Here the task is to pick, out of 15 crystals of two elements, one whose minimum direct gap is 2.11 eV, within 0.20 eV. Each candidate is run separately with rev-vdW-DF2 in CP2K 2026.2.

For each candidate, the mean nearest-neighbour distance is available from earlier calculations:

```
candidate	mean nearest-neighbour distance (Å)
InP (zinc blende)	2.5779
ZrO2 (CdI2 type)	2.1260
SiO2 (P6_422)	1.6199
TiO2 (Pbcn)	1.8777
SiO2 (rutile)	1.7765
BP (wurtzite)	1.9637
HfO2 (Pbcn)	2.0289
AuBr (P4_2/ncm)	2.5277
FeAs2 (Pnnm)	2.3701
SnO2 (I4_1/amd)	2.0947
PtS2 (P6_3mc)	2.4030
SiO2 (Cc)	1.6205
Sc2Se3 (Pnma)	2.7533
HgF (I4/mmm)	2.2003
PbSe (rock salt)	3.1199
```

Going by earlier results for crystals of two elements, those with a larger mean nearest-neighbour distance mostly have a smaller minimum direct gap. This guides which one to try. I began with PtS2 and got a minimum direct gap of 0.98 eV. That is too low, so a crystal with a smaller mean nearest-neighbour distance comes next: HgF, whose mean nearest-neighbour distance is 2.2003 Å. It gives 2.16 eV. With that, the search is over, since this crystal meets the target within tolerance.